Target formation energy within a set of crystals that contain chromium

Which of 14 crystals that contain chromium has a formation energy of -0.820 eV/atom, within 0.040 eV/atom? To answer this, candidates are calculated one after another using rVV10 in VASP 6.6.1.

For each candidate, the mean atomic mass is available in advance, as follows.

| candidate | mean atomic mass (u) |
|---|---|
| Cr2SiGeS6 (R3) | 40 |
| CrPtS4 (P2/m) | 63 |
| CrPS3 (C2/m) | 36 |
| TaCrTe2Se2 (P-6m2) | 108 |
| CrMo3O12 (Pm) | 33 |
| Cr2SiGeTe6 (R3) | 97 |
| CrWS4 (P-6m2) | 61 |
| CrGa2S4 (P-3m1) | 46 |
| Ti2CrSe2S4 (P3m1) | 48 |
| Cr2Pb2Te5 (P-3m1) | 128 |
| CrCu2S4 (P-42m) | 44 |
| CrTe2 (CdI2 type) | 102 |
| CrCo2S4 (P-42m) | 43 |
| CrReS4 (P-6m2) | 61 |

Earlier results for crystals that contain chromium show that those with a higher mean atomic mass mostly have a higher formation energy, and this guides the choice of candidates. A first calculation, for CrMo3O12, returns -1.989 eV/atom. This is too low, so a crystal with a higher mean atomic mass comes next: TaCrTe2Se2, whose mean atomic mass is 108 u. It gives -0.350 eV/atom. Linear estimate from the last two results: mean atomic mass about 86 u. Closest remaining candidate: Cr2SiGeTe6, at 97 u. Result: -0.109 eV/atom. Contrary to expectation, Cr2SiGeTe6 takes the value further from the target, which shows that the mean atomic mass does not determine everything. The search goes on. With the value above the target, a candidate with a lower mean atomic mass is needed, and Ti2CrSe2S4 (48 u) gives -1.058 eV/atom. With the value below the target, a candidate with a higher mean atomic mass is needed, and CrPtS4 (63 u) gives -0.541 eV/atom. This is too high, so a crystal with a lower mean atomic mass comes next: CrWS4, whose mean atomic mass is 61 u. It gives -0.807 eV/atom. This crystal is therefore the one being looked for.